Adjusting pressure to reach a given mean nearest-neighbour distance in Ti2TaSnSe8 (P2/m)

At which pressure does Ti2TaSnSe8 (P2/m) have a mean nearest-neighbour distance of 2.5725 Å, within 0.0010 Å? This is determined with PBE+D3(BJ) calculations in VASP. Calculations can be set up at 0, 1, 2 and 4 GPa and at no other settings.

A first calculation at 1 GPa yields 2.5782 Å. The value is too high. Since pressure usually brings the atoms closer together, the next run uses 4 GPa, which gives 2.5608 Å.

A linear estimate from the last two runs puts the target at about 2.0 GPa. The run at 2 GPa, the closest setting, gives 2.5721 Å. With this result inside the tolerance, the search ends. It took three runs.